Which of 13 films with (100) faces that contain molybdenum has a surface energy of 2.177 J/m², within 0.080 J/m²? We calculate the surface energy for one candidate at a time with PBE in VASP. Earlier calculations give the mean nearest-neighbour distance for every candidate. These values are collected in the following table.

<table>
<tr><th>candidate</th><th>crystal structure</th><th>film</th><th>mean nearest-neighbour distance (Å)</th></tr>
<tr><td>NbW2Mo2(100)</td><td>C2/m</td><td>19.6 Å</td><td>2.69</td></tr>
<tr><td>Mo2AsP(100)</td><td>Pmn2_1</td><td>8.3 Å</td><td>2.42</td></tr>
<tr><td>W3Mo2(100)</td><td>C2/m</td><td>6.5 Å</td><td>2.62</td></tr>
<tr><td>WMo(100)</td><td>Cmmm</td><td>7.9 Å</td><td>2.67</td></tr>
<tr><td>TiCo2MoSi2(100)</td><td>Pmn2_1</td><td>3.6 Å</td><td>2.35</td></tr>
<tr><td>CoMoSi(100)</td><td>Pnma</td><td>12.1 Å</td><td>2.35</td></tr>
<tr><td>CoNiMoSi6(100)</td><td>I4mm</td><td>3.6 Å</td><td>2.32</td></tr>
<tr><td>PtMo(100)</td><td>Pmma</td><td>4.5 Å</td><td>2.62</td></tr>
<tr><td>TaMoN(100)</td><td>P4/nmm</td><td>7.7 Å</td><td>2.12</td></tr>
<tr><td>Al4RuMo(100)</td><td>Cmmm</td><td>9.1 Å</td><td>2.62</td></tr>
<tr><td>NbMo(100)</td><td>Cmmm</td><td>6.5 Å</td><td>2.65</td></tr>
<tr><td>TiMoN(100)</td><td>I-4m2</td><td>4.2 Å</td><td>2.03</td></tr>
<tr><td>VNi4Mo(100)</td><td>C2/m</td><td>4.2 Å</td><td>2.45</td></tr>
</table>

Earlier results for films with (100) faces that contain molybdenum show that those with a larger mean nearest-neighbour distance mostly have a higher surface energy. This guides the choice of the next candidate. The first candidate is Mo2AsP(100). Its surface energy comes out as 1.737 J/m². The result falls short of the target. We pick a crystal with a larger mean nearest-neighbour distance, W3Mo2(100) at 2.62 Å, and obtain 3.493 J/m². The last two results, joined by a straight line, point to a mean nearest-neighbour distance near 2.47 Å. Running VNi4Mo(100), whose mean nearest-neighbour distance of 2.45 Å is the nearest among those left, gives 2.159 J/m². This crystal is the one that was looked for, and the search ends.